**Adjusting the biaxial strain in the (100) plane to set the mean nearest-neighbour distance of Si6GeC (Cm)**

Let us ask at what biaxial strain in the (100) plane the mean nearest-neighbour distance of Si6GeC (Cm) equals 2.1478 Å, allowing a tolerance of 0.0020 Å. The answer comes from calculations with r2SCAN, made in VASP. Only a discrete set of settings can be examined here, namely -3.6, -2.4, -1.2 and 0 %.

A first calculation at -1.2 % yields 2.1347 Å. It helps here to recall that stretching a crystal usually moves its atoms apart. The value obtained so far is too low, so the next run uses 0 %, on the side this indicates, and yields 2.1473 Å. With this result inside the tolerance, the search is complete. It took two runs.